We want the pressure at which the density of Sr3ZrHfTiO9 (Amm2) comes to 6.264 g/cm³, give or take 0.030 g/cm³. Calculations with PET-OMAD-S in UPET should tell us. The settings available for runs are 0, 5, 10 and 20 GPa, and only those.

At 10 GPa, the first result is 6.407 g/cm³. So far the result is too high. We know that pressure raises the density, so that points to 5 GPa as the next setting. It gives 6.245 g/cm³. The search ends here, since this is within the tolerance. Total: two runs. Interpolated between runs, the setting for exactly 6.264 g/cm³ comes to about 5.59 GPa.